Searching among crystals of space group I4/mmm for a chosen volume per atom

The task is to find which of 13 crystals of space group I4/mmm has a volume per atom of 10.578 Å³, give or take 0.600 Å³. Each candidate is calculated in turn with SevenNet-0, using SevenNet.

The mean atomic mass needs no new calculation, since it is known for every candidate. Here it is.

<table>
<tr><th>candidate</th><th>mean atomic mass (u)</th></tr>
<tr><td>ZrHf2O6</td><td>60</td></tr>
<tr><td>Sr4P2O</td><td>61</td></tr>
<tr><td>ZrTi2CN2</td><td>38</td></tr>
<tr><td>In2Ag</td><td>113</td></tr>
<tr><td>LuC2</td><td>66</td></tr>
<tr><td>TaW2</td><td>183</td></tr>
<tr><td>BaPd2As2</td><td>100</td></tr>
<tr><td>SrPd2As2</td><td>90</td></tr>
<tr><td>BaFe2P2</td><td>62</td></tr>
<tr><td>CoNi2Si6</td><td>38</td></tr>
<tr><td>Sb2TeS2</td><td>87</td></tr>
<tr><td>TaAl3</td><td>65</td></tr>
<tr><td>NbSi2</td><td>50</td></tr>
</table>

Among crystals of space group I4/mmm, a higher mean atomic mass has mostly gone together with a larger volume per atom in earlier results, and the search makes use of this. Starting with In2Ag, we find a volume per atom of 23.142 Å³. To bring the value down toward the target, we take ZrTi2CN2, with a lower mean atomic mass of 38 u. Its result is 10.942 Å³. This result is within the tolerance, and so this crystal is the answer to the search.